This search looks for the thickness of a hydrogen-capped film with (110) faces at which SiSn (zinc blende) has an ionisation energy of 4.867 eV, within 0.010 eV. Each run uses HSE06@PBE in GPAW 26.7.0. The input structures had been relaxed with PBEsol. Runs are available only at 6.4, 8.5, 10.6 and 12.7 Å.

The first run, at 6.4 Å, gives 5.003 eV. The starting setting was the most extreme one available. Its value exceeded the target. Settings on the far side do not exist, so the search moved the other way. With 8.5 Å, the value is 4.870 eV. This value lies close enough to the target of 4.867 eV. The search is complete.